Calculations with PBEsol in VASP are used to find, among 15 crystals of space group P-4m2, one whose longitudinal speed of sound is 2.975 km/s within 0.200 km/s. Candidates are taken one at a time.

Each candidate is listed below together with its mean atomic mass, which is already known.

| candidate | mean atomic mass (u) |
|---|---|
| Al2Ga3InN6 | 38.50 |
| ZnCd2HgSe4 | 100.83 |
| ZrTiCo2Sb2 | 83.41 |
| ScAlN2 | 24.99 |
| Co2NCl | 41.83 |
| ZnCd2HgS4 | 77.38 |
| Mg2AgAuSb2 | 99.50 |
| TiVC2 | 30.71 |
| MgZn3Se4 | 67.04 |
| HfTaC2 | 95.87 |
| SiGeSn6 | 101.62 |
| LiAgSnN2 | 52.31 |
| ZnCd2HgTe4 | 125.15 |
| Hg2SeS | 128.05 |
| GaIn3N4 | 58.78 |

Previous work on crystals of space group P-4m2 shows that a higher mean atomic mass usually goes with a lower longitudinal speed of sound. Within crystals of space group P-4m2, this serves as a guide when choosing which candidate to calculate. The first calculation, for GaIn3N4, yields 5.788 km/s. The result is above the target, which points to a crystal with a higher mean atomic mass. ZnCd2HgSe4, whose mean atomic mass is 100.83 u, gives 3.540 km/s. Joining the last two results by a straight line gives a mean atomic mass of about 111.40 u for the target. SiGeSn6, with 101.62 u, is the closest of those remaining and gives 3.903 km/s. The value for SiGeSn6 departs from the target, contrary to expectation from its mean atomic mass. Other factors play a part, and the search proceeds. Since the result exceeds the target, ZnCd2HgTe4 is chosen next for its higher mean atomic mass of 125.15 u. Its value is 3.198 km/s. Since the result exceeds the target, Hg2SeS is chosen next for its higher mean atomic mass of 128.05 u. Its value is 3.094 km/s. Being within the tolerance, this crystal satisfies the search, and no further candidates are examined.